Goal: find the biaxial strain in the (10-10) plane at which the in-plane stress of ScInS2 (P6_3/mmc) equals 1.1 GPa to within 0.1 GPa. Method: HSE06 calculations in the unnamed code. Only the following settings can be used in a run: -1, -0.5, +0.5 and +1 %.

At -0.5 %, the first run gives -0.6 GPa.

The next run uses +0.5 % and gives 0.6 GPa. This choice follows from two facts: the value so far is too low, and more stretching needs more tensile stress.

The linear estimate from the last two runs is about +0.92 %. At +1 %, the nearest available setting, the result is 1.1 GPa.

The value is close enough to the target of 1.1 GPa, so no further run is needed.